# Which of the crystals of space group I-4 that contain lead has the wanted Young's modulus

The aim is to find, among 9 crystals of space group I-4 that contain lead, one with a Young's modulus of 119.5 GPa, within 10.0 GPa. Candidates are calculated one at a time with PET-OMat-S in UPET 0.3.1.

From earlier calculations, the mean nearest-neighbour distance is known for every candidate:

| candidate | mean nearest-neighbour distance (Å) |
|---|---|
| LiPbBO4 | 1.6464 |
| Cd2GePbAs4 | 2.5734 |
| ZrGe5Pb4 | 2.7413 |
| Si4GePbN8 | 1.7802 |
| Si5PbN8 | 1.7698 |
| Si4PbC5 | 1.9322 |
| WMoPb2O8 | 1.9471 |
| HfGe5Pb4 | 2.7303 |
| Si9Pb | 2.3956 |

For crystals of space group I-4 that contain lead, earlier results indicate that the Young's modulus is mostly lower where the mean nearest-neighbour distance is larger, which informs the choice of candidate.

The first candidate is ZrGe5Pb4, with a Young's modulus of 15.1 GPa. Si9Pb follows, as its mean nearest-neighbour distance of 2.3956 Å is smaller and the last result was too low. The result is 124.8 GPa. This meets the target: Si9Pb gives 124.8 GPa, after two runs.